**Search for a target product of resistivity and mean free path among crystals that contain copper**

The question is which of 10 crystals that contain copper has a product of resistivity and mean free path within 0.400 ×10⁻¹⁶ Ω m² of 16.702 ×10⁻¹⁶ Ω m². r2SCAN calculations in the unnamed plane-wave code are done for one candidate at a time.

Values of the volume per atom from earlier calculations are available for the candidates and are summarised below.

```
candidate,structure,volume per atom (Å³)
LiCu2,P6/mmm,12.33
CuPd3,I4/mmm,14.15
CuIrWMo,Pmm2,14.29
AlNiCu2,P4/mmm,11.62
In2Cu,I4/mcm,19.53
BaCuGe3,I4mm,21.19
Al3NiCuRu,Amm2,13.03
Ti2Cu,I4/mmm,15.20
AlCuPt2,P3m1,14.19
AlCu3,P4/mmm,12.08
```

The choice was guided by earlier results for crystals that contain copper, in which a larger volume per atom mostly comes with a larger product of resistivity and mean free path. The first candidate is Al3NiCuRu, with a product of resistivity and mean free path of 11.108 ×10⁻¹⁶ Ω m². Since the value is too low, the next candidate should have a larger volume per atom. Ti2Cu (15.20 Å³) is chosen and gives 16.871 ×10⁻¹⁶ Ω m². With this result the search is complete: this crystal is the one required.